### Screening crystals of four elements for a target effective electron mass

The aim is to find, among 11 crystals of four elements, one with an effective electron mass of 0.25 mₑ within 0.02 mₑ. Candidates are calculated one by one using PBEsol in Quantum ESPRESSO.

The candidates and their minimum direct gap, as found in earlier calculations, are as follows.

\begin{tabular}{lr}
\hline
candidate & minimum direct gap (eV) \\
\hline
CsSbP2O8 (P-3) & 3.3 \\
Cd4SiGeO8 (P2/m) & 0.8 \\
CsMgAgSe2 (P-4m2) & 0.6 \\
Li2CdGeTe4 (I-42m) & 0.8 \\
Mg3CdI2N2 (Cmm2) & 1.1 \\
KAgB2H8 (P3m1) & 3.2 \\
ScAl2Ga2N5 (R3m) & 2.6 \\
Ca2ZrTiO6 (Fm-3m) & 2.5 \\
Mg2Sn2SeS3 (Cm) & 1.0 \\
CuTeCN (R3m) & 1.5 \\
LiInH2F2 (R3m) & 2.7 \\
\hline
\end{tabular}

The search draws on a trend seen in earlier results for crystals of four elements, where a larger minimum direct gap mostly comes with a larger effective electron mass.

We begin with Ca2ZrTiO6, which gives 0.57 mₑ.

The result lies above the target. We therefore move to a smaller minimum direct gap and try CuTeCN (1.5 eV), which gives 0.67 mₑ.

Unexpectedly, CuTeCN moves the result away from the target, indicating that more than the minimum direct gap is at work. Further candidates are therefore calculated. Since the value is too high, CsMgAgSe2 is tried next because of its smaller minimum direct gap of 0.6 eV. Its result is 0.12 mₑ.

The last result is short of the target, so the search moves to Mg3CdI2N2, which has a larger minimum direct gap (1.1 eV). It returns 0.27 mₑ.

That matches the target within the tolerance, and the search stops.